Locating a prescribed formation energy within a set of crystals of space group P-3m1

The search covers 13 crystals of space group P-3m1. The target is a formation energy of -1.35 eV/atom with a tolerance of 0.10 eV/atom, and each candidate is calculated singly with PBEsol in the unnamed code. The starting point is the mean nearest-neighbour distance of each candidate, taken from earlier calculations. The table lists them.

| candidate | mean nearest-neighbour distance (Å) |
|---|---|
| ZrHf2C2N | 2.2753 |
| Ti2Ni | 2.5666 |
| LaCe2O3 | 2.4694 |
| CaAl2Ga2 | 2.6821 |
| In3Pt2 | 2.7256 |
| PdPtTe4 | 2.6953 |
| AlGa2InO6 | 1.9598 |
| Ti4W5 | 2.6255 |
| SrCaO2 | 2.4592 |
| Ti2NbC3 | 2.1679 |
| Pd3Si2 | 2.4702 |
| NbMo2 | 2.7354 |
| TiAl2 | 2.8129 |

The choice among candidates rests on a trend seen earlier for crystals of space group P-3m1. There, a higher formation energy mostly accompanies a larger mean nearest-neighbour distance.

The calculation begins with Ti4W5 and yields 0.01 eV/atom.

Since the result is too high, a candidate with a smaller mean nearest-neighbour distance is chosen. ZrHf2C2N has a mean nearest-neighbour distance of 2.2753 Å and gives -1.33 eV/atom.

This crystal meets the target of -1.35 eV/atom within the tolerance. Two runs were needed in total.